The aim is to find which of 11 lutetium-doped crystals has a change in volume per atom of −0.7 %, to within 0.1 %. The change in volume per atom is calculated for one candidate at a time with PBEsol in the unnamed plane-wave code.

Earlier calculations give the following distance to the site's neighbours for the candidates:

```json
[
  {"candidate": "ScB2", "crystal structure": "P6/mmm", "defect": "Lu-doped, cell of 54 atoms", "mean distance to neighbours (Å)": 2.5324},
  {"candidate": "YB4", "crystal structure": "P4/mbm", "defect": "Lu-doped, cell of 40 atoms", "mean distance to neighbours (Å)": 2.7880},
  {"candidate": "SrTiO3", "crystal structure": "I4/mcm", "defect": "Lu-doped, cell of 40 atoms", "mean distance to neighbours (Å)": 2.6533},
  {"candidate": "Sr2GeS4", "crystal structure": "P2_1/m", "defect": "Lu-doped, cell of 28 atoms", "mean distance to neighbours (Å)": 2.8429},
  {"candidate": "Ca3NbO4", "crystal structure": "Pm-3m", "defect": "Lu-doped, cell of 32 atoms", "mean distance to neighbours (Å)": 2.2511},
  {"candidate": "ThBiSe", "crystal structure": "P4/nmm", "defect": "Lu-doped, cell of 24 atoms", "mean distance to neighbours (Å)": 3.1648},
  {"candidate": "Sr2ScBiO6", "crystal structure": "R-3", "defect": "Lu-doped, cell of 40 atoms", "mean distance to neighbours (Å)": 2.2715},
  {"candidate": "YAlRu3Si", "crystal structure": "P-6m2", "defect": "Lu-doped, cell of 36 atoms", "mean distance to neighbours (Å)": 3.2914},
  {"candidate": "LaIr3Ge2", "crystal structure": "P6/mmm", "defect": "Lu-doped, cell of 36 atoms", "mean distance to neighbours (Å)": 3.3578},
  {"candidate": "Cu2ZnSnSe4", "crystal structure": "I-4", "defect": "Lu-doped, cell of 32 atoms", "mean distance to neighbours (Å)": 2.6493},
  {"candidate": "MoP", "crystal structure": "WC type", "defect": "Lu-doped, cell of 36 atoms", "mean distance to neighbours (Å)": 2.5388}
]
```

Candidates are picked using a trend seen in earlier results for lutetium-doped crystals, where a larger distance to the site's neighbours mostly goes with a smaller change in volume per atom.

Starting with Lu-doped Ca3NbO4, the result is −0.1 %. This is too high, so a crystal with a larger distance to the site's neighbours is tried next: Lu-doped ScB2, whose distance to the site's neighbours is 2.5324 Å. It gives 0.6 %. Lu-doped ScB2 goes against the expected trend, moving the result away from the target. Other factors besides the distance to the site's neighbours must matter. As the result is too high, the search moves to a larger distance to the site's neighbours, choosing Lu-doped ThBiSe (3.1648 Å). This gives −0.7 %. The search is complete after three runs, as this is the crystal sought.